Which shear strain between [001] and [110] gives La2TlCdAg4 (P4/mmm) a mean nearest-neighbour distance of 3.0262 Å? A deviation of up to 0.0040 Å is accepted. The mean nearest-neighbour distance is calculated with r2SCAN in the unnamed plane-wave code. Calculations can be done for 0, +1.8, +3.6 and +5.4 % and for no other setting.

At 0 %, the result is 3.1110 Å.

The result is too high, and the first run sat at the edge of the range. So only one direction is left. Running +3.6 % gives 3.0532 Å.

The linear estimate from the last two runs is about +5.3 %. We take +5.4 %, the nearest available, and obtain 3.0259 Å.

Close enough to the target of 3.0262 Å. The search ends after three runs.

All runs described above appear below, in order.

```
strain (%)	mean nearest-neighbour distance (Å)
0	3.1110
3.6	3.0532
5.4	3.0259
```